Which of 10 crystals of space group P2/m has a bulk modulus of 211 GPa, within 8 GPa? We calculate the bulk modulus for one candidate at a time with PBE in the unnamed code. The table below gives the mean nearest-neighbour distance for each candidate, as obtained in earlier calculations.

```
candidate	mean nearest-neighbour distance (Å)
BaCaCd4Sb4	3.000
ZrSi3O8	1.835
TaW3O8	1.995
TiSi3O8	1.811
TiVW2	2.661
Mg3CuO4	2.105
Pb4TeSeS2	3.051
NbVW2	2.718
GeSn3O8	2.011
HfSi3O8	1.833
```

To choose the next candidate, we rely on a trend seen in earlier results for crystals of space group P2/m: a larger mean nearest-neighbour distance mostly comes with a lower bulk modulus. The first candidate is BaCaCd4Sb4, and its bulk modulus comes out as 37 GPa. To bring the result up, we choose TaW3O8, whose mean nearest-neighbour distance is smaller at 1.995 Å. The calculation gives 278 GPa. Too high, so we move to a larger mean nearest-neighbour distance and try TiVW2 (2.661 Å). Its result is 216 GPa. With this result inside the tolerance, the search has found its crystal after three runs.